### Searching films with (0001) faces that contain tin for a given work function

Which of 13 films with (0001) faces that contain tin has a work function of 4.212 eV, within 0.080 eV? The work function is calculated for one candidate at a time, with PBEsol in GPAW. Below, the mean nearest-neighbour distance of each candidate is given as found in earlier calculations.

```json
[
  {"candidate": "Cu3Sn(0001)", "crystal structure": "P6_3/mmc", "film": "6.4 Å", "mean nearest-neighbour distance (Å)": 2.6251},
  {"candidate": "CrMo2Sn6(0001)", "crystal structure": "–", "film": "7 Å, Mo at the surface", "mean nearest-neighbour distance (Å)": 2.8039},
  {"candidate": "CrSn2(0001)", "crystal structure": "P6_222", "film": "5.0 Å", "mean nearest-neighbour distance (Å)": 2.8095},
  {"candidate": "CdMo6Sn(0001)", "crystal structure": "–", "film": "9 Å, Cd at the surface", "mean nearest-neighbour distance (Å)": 2.6614},
  {"candidate": "Ga10Sn3C2(0001)", "crystal structure": "–", "film": "12 Å, Sn at the surface", "mean nearest-neighbour distance (Å)": 2.2029},
  {"candidate": "CrW2Sn6(0001)", "crystal structure": "–", "film": "7 Å, W at the surface", "mean nearest-neighbour distance (Å)": 2.8050},
  {"candidate": "BaGa2Sn(0001)", "crystal structure": "–", "film": "8 Å, Ga at the surface", "mean nearest-neighbour distance (Å)": 2.9380},
  {"candidate": "BaGe2Sn(0001)", "crystal structure": "–", "film": "8 Å, Ge at the surface", "mean nearest-neighbour distance (Å)": 2.9130},
  {"candidate": "Cu2Sn3(0001)", "crystal structure": "–", "film": "13 Å, Sn at the surface", "mean nearest-neighbour distance (Å)": 2.6270},
  {"candidate": "BaSnPb2(0001)", "crystal structure": "–", "film": "8 Å, Pb at the surface", "mean nearest-neighbour distance (Å)": 3.2559},
  {"candidate": "Li5Sn2(0001)", "crystal structure": "R-3m", "film": "6.6 Å", "mean nearest-neighbour distance (Å)": 2.7074},
  {"candidate": "Ni3Sn(0001)", "crystal structure": "P6_3/mmc", "film": "8.4 Å", "mean nearest-neighbour distance (Å)": 2.5118},
  {"candidate": "SnBi(0001)", "crystal structure": "–", "film": "8 Å, Sn at the surface", "mean nearest-neighbour distance (Å)": 2.9545}
]
```

Earlier results indicate that, for films with (0001) faces that contain tin, the work function is mostly smaller where the mean nearest-neighbour distance is larger. The choice of candidates follows this pattern. The search begins with Ga10Sn3C2(0001). Its work function is 4.775 eV. Since the value is too high, we turn to Ni3Sn(0001), with a larger mean nearest-neighbour distance of 2.5118 Å. The result is 4.850 eV. The rule of thumb did not hold for Ni3Sn(0001), whose result lies further from the target. The mean nearest-neighbour distance alone does not decide the outcome, and the search continues. Since the value is too high, we turn to CdMo6Sn(0001), with a larger mean nearest-neighbour distance of 2.6614 Å. The result is 5.042 eV. The result for CdMo6Sn(0001) moved away from the target, against the rule of thumb, so the mean nearest-neighbour distance does not account for everything. The search goes on. Since the value is too high, we turn to BaGe2Sn(0001), with a larger mean nearest-neighbour distance of 2.9130 Å. The result is 3.190 eV. A linear estimate based on the last two results points to a mean nearest-neighbour distance of about 2.7742 Å, and CrMo2Sn6(0001), the nearest remaining candidate at 2.8039 Å, yields 4.365 eV. Next comes CrSn2(0001), whose mean nearest-neighbour distance of 2.8095 Å is closest to the linear estimate of 2.8181 Å. Its result is 4.163 eV. That matches the target of 4.212 eV, so this is the crystal that was sought.